We looked for the share of P replaced by N that brings the Young's modulus of InP (zinc blende) to 112.4 GPa (tolerance 3.0 GPa), calculating with PBEsol in VASP. The settings open to us are limited to 0, 25, 50, 75 and 100 %.

Starting at 25 %, we obtain 85.7 GPa.

Too low, but a single run gives no direction, so we added a run at 50 %. It gives 93.6 GPa.

That step went the right way but not far enough, so we moved on to 75 %, which gives 111.0 GPa.

This is close enough to 112.4 GPa, and the search ends after three runs.